At which strain along [100] under uniaxial stress does the volume per atom of Fe5Ni2Pt3 (P4/mmm) come to 12.46 Å³, within 0.01 Å³? I tried to answer this with PBEsol calculations in VASP 6.6.1. Only the following settings could be computed: -0.75, 0, +0.75 and +1.5 %.

At +1.5 %, the result is 12.50 Å³. So far the value was too high. It is well established that stretching a crystal usually gives it more volume, so the next setting to try was 0 %, and it gave 12.42 Å³. The linear estimate from the last two runs is about +0.75 %. The nearest setting I can use is +0.75 %, which gives 12.46 Å³. This is within the tolerance, so the search is over.